At which biaxial strain in the (001) plane does Zr3HfO8 (P-4m2) have a density of 7.029 g/cm³, within 0.010 g/cm³? Calculations with PBEsol in VASP provide the answer. It is worth keeping in mind that the runs are limited to a fixed set of settings, namely 0, +0.75, +1.5 and +2.25 %.

We start at 0 % and obtain 7.285 g/cm³. Our current result is too high. We know from physics that stretching a crystal usually lowers its density. This points to +1.5 % as the next setting, and the calculation gives 7.113 g/cm³. A straight line through the last two runs reaches the target at about +2.23 %. The nearest setting available is +2.25 %, which gives 7.027 g/cm³. With this value inside the tolerance, the search is complete after three runs.